The aim was to find which of 11 crystals of space group Cm that contain nitrogen has a density of 4.288 g/cm³, within 0.200 g/cm³. Candidates were calculated one after another using PBE in VASP.

The table below gives the known mean atomic mass for each candidate.

| candidate | mean atomic mass (u) |
|---|---|
| ZrNb2WN4 | 65 |
| Al3InN4 | 31 |
| ZrNb2CrN4 | 48 |
| YAl3In4N8 | 46 |
| HfTi5CN5 | 42 |
| ZrNb2MoN4 | 54 |
| Tl3SeS2N | 110 |
| Sc2Al3BN6 | 22 |
| YScGa4N6 | 41 |
| Al2InN3 | 35 |
| Al5Ga3N8 | 29 |

The search is guided by a trend seen in earlier results for crystals of space group Cm that contain nitrogen. In these, a higher mean atomic mass is mostly accompanied by a higher density.

Al2InN3 was calculated first and gave a density of 4.768 g/cm³. The value was too high. The next candidate, Al5Ga3N8, has a lower mean atomic mass of 29 u, and it gave 4.284 g/cm³. It is therefore the crystal that was looked for. The search required two runs.